### Crystals of four elements screened for a target longitudinal speed of sound

Which of 13 crystals of four elements has a longitudinal speed of sound of 4.536 km/s, within 0.100 km/s? To answer this, the longitudinal speed of sound was calculated for one candidate at a time with r2SCAN+D3(BJ)-ATM in the unnamed plane-wave code. Already available for all candidates is the mean atomic mass, as listed here.

```
candidate   structure  mean atomic mass (u)
MgCdSeS          P3m1                 61.94
BaLi2GeSe4      I-42m                 67.47
MgZnSnO4         Imma                 38.91
SrCaHf2O6        Cmmm                 58.07
GaIn3BiAs3       Amm2                105.99
LaTaGe2O8       I-4m2                 49.43
MgZn3Sn2O8       R-3m                 41.85
GaBPN            P3m1                 31.38
Al2InSbP2        P3m1                 58.75
KBa4Sb3O       I4/mcm                107.74
KBa4Bi3O       I4/mcm                136.82
GaIn3As3P        Amm2                 83.74
SrHgPI           Pmm2                111.52
```

Earlier results for crystals of four elements show that those with a higher mean atomic mass mostly have a lower longitudinal speed of sound. This trend guided the choice of candidates. First in line is SrCaHf2O6, yielding 6.534 km/s. Too high. A crystal with a higher mean atomic mass is chosen, GaIn3As3P (83.74 u), and gives 4.546 km/s. Because this result lies within the tolerance, this crystal is the one sought, identified after two runs.